A search among crystals of space group P6_3mc for a given bulk modulus

To find a crystal among 8 crystals of space group P6_3mc whose bulk modulus equals 59.2 GPa within 7.0 GPa, we calculated the bulk modulus candidate by candidate using PET-OMAD-S in UPET.

The candidates and their mean nearest-neighbour distance, taken from earlier calculations, are summarised in the following table.

| candidate | mean nearest-neighbour distance (Å) |
|---|---|
| HgZnTe2 | 2.6808 |
| NaHgP | 2.6168 |
| NbAlWC | 2.2879 |
| WSiC2 | 1.9232 |
| TaSiC2 | 1.9564 |
| ScTaInC | 2.4013 |
| NaSnAs | 2.8067 |
| Mg2Pt3O8 | 2.0013 |

Among crystals of space group P6_3mc, earlier results indicate that a larger mean nearest-neighbour distance is mostly accompanied by a lower bulk modulus. This relation was used to select the next candidate. For the first candidate, TaSiC2, we obtain a bulk modulus of 202.8 GPa. The value exceeds the target, and we therefore selected NaHgP, whose mean nearest-neighbour distance of 2.6168 Å is larger. Its calculation gives 32.4 GPa. This is below the target, so we turned to a crystal with a smaller mean nearest-neighbour distance, namely ScTaInC (2.4013 Å), which gives 121.8 GPa. Taken together with the rule that guided the search, the results so far place the desired crystal at a mean nearest-neighbour distance between 2.4013 Å and 2.6168 Å. None of the candidates that remain untried falls within this interval, so the search ends here without a match. The closest value obtained was that of NaHgP, at 32.4 GPa.